**Target volume per atom for NaLi2H3 (P-3m1): search over strain along [11-20] under uniaxial stress**

The aim is to find the strain along [11-20] under uniaxial stress at which NaLi2H3 (P-3m1) has a volume per atom of 9.70 Å³, to within 0.01 Å³. Calculations use PBEsol in VASP. Calculations can be done at -2, -1, 0, +1 and +2 % only, which sets the resolution of the answer.

Starting from 0 %, the calculation returns 9.78 Å³. Setting -1 % is tried next and gives 9.71 Å³. The choice follows from the last result being too high, since stretching a crystal usually gives it more volume. This is within the tolerance, so the search stops here.